A search over strain along [1-100] under uniaxial stress for the wanted mean nearest-neighbour distance of Si2GeN4 (R3m)

Which strain along [1-100] under uniaxial stress brings the mean nearest-neighbour distance of Si2GeN4 (R3m) to 1.857 Å? We accept anything within 0.001 Å. To find out, we run PBE in GPAW 26.7.0. The catch is that runs exist for -2.4, -1.2, 0, +1.2 and +2.4 % and for nothing in between.

The search begins at 0 %, which gives 1.864 Å. The value came out too high. What we know is that stretching a crystal usually moves its atoms apart. So −2.4 % is the sensible next step. It gives 1.848 Å. From a straight line through the last two runs, the target sits at roughly −1.1 %. Running at −1.2 %, the closest option, gives 1.857 Å. This meets the target 1.857 Å within the tolerance. No more runs are needed.